The task is to find the share of N replaced by P at which Ge3Sn3N8 (P-6) has a density of 4.030 g/cm³, to within 0.100 g/cm³. The calculations use PET-MAD-S 1.6 in UPET 0.3.1. The runs were limited to 0, 25, 62.5, 75 and 100 %, and any answer has to be chosen from among these settings.

We begin at 100 %, where the calculation gives 3.686 g/cm³. Run one used an extreme setting and fell short of the target. With only one direction left to try, 75 % came next and gave 4.050 g/cm³. Since this lies within the tolerance, the search is finished.